Finding the biaxial strain in the (010) plane that gives NbW3Se8 (Imm2) the wanted volume per atom

We seek the biaxial strain in the (010) plane at which NbW3Se8 (Imm2) attains a volume per atom of 19.80 Å³ to within 0.07 Å³, determining it through PBE+D3(BJ) calculations in VASP 6.6.1. It should be kept in mind that the available settings are limited to -2, -1, 0, +1 and +2 %.

At 0 %, the initial calculation yields 20.11 Å³.

The result so far was too high, and since stretching a crystal usually gives it more volume, the next run used −1 %, which gave 19.78 Å³.

The result is therefore close enough to the target, and the search concluded after two runs.

Exactly 19.80 Å³ would, by interpolation between the runs, be attained near −0.94 %.